Our task is to find the biaxial strain in the (100) plane at which Sr3HfTi2O9 (P4/mmm) has a volume per atom of 12.55 Å³, within 0.02 Å³. Calculations with r2SCAN, run in VASP, will answer it. Only the settings -1, -0.5, 0, +0.5 and +1 % are open to calculation, and no values in between can be tried.

Starting at 0 %, we find 12.65 Å³.

So far the value is too high. Physics gives a clear hint here: stretching a crystal usually gives it more volume. Following that hint, we move to −0.5 % and obtain 12.56 Å³. The search is finished, since this value is close enough to 12.55 Å³. It took two runs.